Calculations with rev-vdW-DF2, performed in VASP, are used to determine the biaxial strain in the (0001) plane at which the density of ZnPbNCl (P3m1) equals 5.69 g/cm³ to within 0.03 g/cm³. Calculations are available only at the following settings: -3, -1.5, 0, +1.5 and +3 %.

The first run, at 0 %, gives 5.83 g/cm³.

The result up to this point is too high. Given that stretching a crystal usually lowers its density, the setting +3 % is examined next. It gives 5.58 g/cm³.

A linear estimate from the two latest runs gives approximately +1.7 %. The nearest available setting is +1.5 %, where the result is 5.70 g/cm³.

This agrees with the target of 5.69 g/cm³ within the tolerance, and the search ends after three runs.